We want the biaxial strain in the (0001) plane at which the volume per atom of GaMo2C (P6_3/mmc) reaches 12.7 Å³, within 0.1 Å³, and we find it with PBEsol calculations in GPAW. The runs are limited to -2.4, -1.2, 0, +1.2 and +2.4 %, and nothing in between.

Our first try is at 0 %, and it comes out at 13.0 Å³.

Right now we are too high. Here the physics helps: stretching a crystal usually gives it more volume. That points us to -2.4 %, which gives 12.7 Å³. That is within the tolerance, so we stop here after two runs.